Screening crystals that contain magnesium for a target band gap

The question is which of 15 crystals that contain magnesium has a band gap of 1.254 eV, within 0.300 eV. I calculate the band gap with r2SCAN+rVV10 in VASP, one candidate at a time. All structures used here had already been relaxed with PBE+D3(BJ). The mean atomic mass of each candidate is known in advance, as listed here.

```
candidate      structure  mean atomic mass (u)
MgSnS2              I4mm                    52
MgCl2               R-3m                    32
MgGeI2O2            Pmm2                    64
MgF2                R-3m                    21
MgSnO2            P2_1/m                    44
MgPbI2O2            Pmm2                    86
MgBr2               R-3m                    61
Mg4I7Br             P3m1                    89
Sr2MgCu2Bi2O8     I4/mmm                    58
MgCdCl4             C2/m                    46
MgBr2          CdI2 type                    61
MgSnO2              P4mm                    44
MgSn3O4             Pmm2                    56
MgZnSn2O4           I4mm                    49
MgF2              rutile                    21
```

Earlier results for crystals that contain magnesium show that those with a higher mean atomic mass mostly have a smaller band gap. This relation guides the choice among the candidates.

I began with Sr2MgCu2Bi2O8. Its band gap comes out as 0.000 eV. Since the result is below the target, I picked a crystal with a lower mean atomic mass: MgZnSn2O4, at 49 u. It gives 1.705 eV. Linear estimate from the last two results: a mean atomic mass of about 51 u. Nearest remaining candidate: MgSnS2, with 52 u. Result: 1.461 eV. This is the crystal I was looking for, so the search ends here.